For MoTeS (R3m), the minimum direct gap depends on the pressure. The aim is a minimum direct gap of 1.583 eV, within 0.008 eV. We calculate it with PBE+D2 in Quantum ESPRESSO. Only the settings 0, 1, 2 and 4 GPa can be computed. Values between them are not available.

The first setting is 0 GPa. It gives 1.419 eV. The value from the first run is too low. That run used the outermost setting, so nothing lies further in that direction. We therefore turn to 2 GPa, and obtain 1.471 eV. This moved toward the target but stopped short. A run further along, at 4 GPa, gives 1.582 eV. The target of 1.583 eV is thus met. The search required three runs.